A series of HSE06@PBE calculations in GPAW 26.7.0 was undertaken to establish the biaxial strain in the (001) plane at which the band gap of ZnGeN2 (Pna2_1) lies within 0.03 eV of 2.82 eV. Prior to these calculations, the crystal structures had been relaxed with PBEsol. The available settings are limited to 0, +1.5, +3 and +4.5 %, and calculations at intermediate values are not possible.

The initial run was made at 0 % and produced 3.17 eV. The first run used the setting at one end of the range, and its value came out too high. That leaves only the settings on one side, so +1.5 % is tried next. It gives 3.04 eV.

A linear estimate from the last two results places the target at about +4.0 %. The run was made at +4.5 %, the closest setting available, and yielded 2.59 eV. On a straight-line estimate through the last two results, the target lies at about +3.0 %. The next run was therefore made at +3 %, the nearest possible setting, and gave 2.82 eV. The result is within the tolerance, so no further runs are required.